## Search for the biaxial strain in the (010) plane that sets the band gap of GeSnTe2 (Pmn2_1)

Using optB88-vdW in CP2K 2026.2, runs at several settings of the biaxial strain in the (010) plane are made until the band gap of GeSnTe2 (Pmn2_1) lies within 0.020 eV of 0.546 eV. The available settings are limited to -0.8, 0, +0.8 and +1.6 %.

We start at 0 %, which gives 0.344 eV. This lies below the target, and the direction is not yet known. The second run, at +1.6 %, gives 0.554 eV. This meets the target of 0.546 eV within the tolerance, and no further runs are needed.